Search over thickness of a film with (111) faces for BaF2 (fluorite): the band gap should come to 7.68 eV within 0.02 eV. Calculations: HSE06, VASP. Geometry relaxation was done separately, with PBE. Only the settings 3.6, 7.2, 10.9 and 14.5 Å are open for runs.

Initial setting 14.5 Å gives 7.77 eV.

First run at an extreme setting: the value is too high. All remaining settings lie on one side of it. Next is 7.2 Å, with a result of 7.67 eV. This is within the tolerance, so the search ends.